Finding a crystal with the right minimum direct gap among crystals that contain tin

Among 13 crystals that contain tin, which one has a minimum direct gap of 1.25 eV, within 0.07 eV? We calculate the minimum direct gap one candidate at a time with PBE+D3 in VASP 6.6.1. The geometries used here come from an earlier relaxation with PBE. The table below gives the mean atomic mass, which we already have for each candidate.

```
candidate  structure  mean atomic mass (u)
GeSnO4        P2_1/c                  42.6
Zn2GeSnO6         R3                  41.8
SnSe2         P6_222                  92.2
Hg2SnF6        P-31m                  70.4
Si3SnC4         P3m1                  31.4
SnS2           Fd-3m                  60.9
ZnSnO3          Pnma                  46.4
Mg2GeSnO6         R3                  33.6
ZnSnO3           R-3                  46.4
Ag2SnF6        P-31m                  49.8
ZnSnO3           R3c                  46.4
Cd2GeSnO6         R3                  51.2
GeSnO3           R32                  47.9
```

Among earlier results for crystals that contain tin, those with a higher mean atomic mass mostly have a smaller minimum direct gap, so that is what guides the choice here.

Our first pick is Hg2SnF6. It comes out at 1.11 eV. Since that is too low, Cd2GeSnO6, with a lower mean atomic mass of 51.2 u, is next. Result: 0.66 eV. Contrary to the rule of thumb, Cd2GeSnO6 ends up further from the target. Clearly more than the mean atomic mass matters, but the search continues. Since that is too low, Zn2GeSnO6, with a lower mean atomic mass of 41.8 u, is next. Result: 1.20 eV. That settles it: this crystal is the one we were looking for.